**Pressure and the lattice parameter b of Si3GeC2 (C222)**

This part of the data set records a search for the pressure that brings the lattice parameter b of Si3GeC2 (C222) to 14.07 Å, to within 0.01 Å, using calculations with PBEsol in GPAW. The settings available for runs are 0, 3, 6 and 9 GPa, and each run uses exactly one of them.

The initial run is made at 0 GPa and gives 14.16 Å. The result up to here was too high. Given that pressure usually shortens the lattice parameters, the appropriate next setting was 3 GPa, and it gave 14.08 Å. That result lies close enough to the target of 14.07 Å, and no further runs were needed.